### Uniaxial stress of Co3Ge2S2 (R-3m) as a function of strain along [0001] under uniaxial stress

We want the strain along [0001] under uniaxial stress at which Co3Ge2S2 (R-3m) has a uniaxial stress of 3.85 GPa, give or take 0.40 GPa. I used PET-OMat-S in UPET 0.3.1 to find it. The settings available to me are -2.4, -1.2, +1.2 and +2.4 %, and nothing in between.

The first run, at -2.4 %, gives -4.65 GPa. Right now the value is too low. Since more stretching needs more tensile stress, I moved to +1.2 %. The value there is 2.01 GPa. From the last two runs, a linear estimate gives about +2.2 %. The closest available choice is +2.4 %. The result there is 3.88 GPa. That result meets the target within the tolerance. No further runs are needed.

I have put every run in the table below, in order.

```
strain (%)	uniaxial stress (GPa)
-2.4	-4.65
1.2	2.01
2.4	3.88
```